Which share of Br replaced by Cl gives CrBr3 (single layer) the band gap I want

Goal: a band gap of 1.591 eV for CrBr3 (single layer), within 0.010 eV, by adjusting the share of Br replaced by Cl. Calculations: PBEsol, GPAW 26.7.0. The only settings available for runs are 0, 33.3, 50, 83.3 and 100 %.

At 0 % the result is 1.542 eV. The next run uses 50 % and gives 1.593 eV. I chose it because the first run, made at the extreme setting, gave a result that was too low, so only settings on one side were left. That is close enough to 1.591 eV, so I ended the search here. For exactly 1.591 eV, interpolation between the runs gives about 48.0 %.